Search for the biaxial strain in the (001) plane that gives YSc5N6 (Pmmm) a target volume per atom

At which biaxial strain in the (001) plane does the volume per atom of YSc5N6 (Pmmm) come to 12.15 Å³, within 0.03 Å³? Calculations with PET-MAD-S 1.6, run in UPET, are used to answer this. Calculations are possible at -1.6, -0.8, 0, +0.8 and +1.6 % and at no other setting.

At +0.8 %, the first result is 12.00 Å³.

The value so far is too low. Since stretching a crystal usually gives it more volume, +1.6 % was run next. It gave 12.16 Å³.

The target is reached within the tolerance, and the search is stopped.

Interpolation between runs puts exactly 12.15 Å³ at about +1.550 %.